Using UPET at the PET-MAD-S 1.6 level, I search for the biaxial strain in the (001) plane that brings the mean nearest-neighbour distance of SrCaHf2O6 (I-42m) to 2.134 Å, with a tolerance of 0.001 Å. Only the settings -3.6, -2.4, -1.2 and 0 % could be computed, so the answer has to be chosen from among them.

At 0 %, the first calculation yields 2.161 Å. At this point my result was too high. It is known that stretching a crystal usually moves its atoms apart, so the next setting I chose was −1.2 %, and it yielded 2.154 Å. Following a straight line through the last two runs, the target should lie near −4.6 %. The nearest available setting, −3.6 %, gives 2.134 Å. This matches the target of 2.134 Å within the tolerance, so I stopped the search after three runs.

The table below lists all runs described above, in the order in which I performed them.

| strain (%) | mean nearest-neighbour distance (Å) |
|---|---|
| 0 | 2.161 |
| −1.2 | 2.154 |
| −3.6 | 2.134 |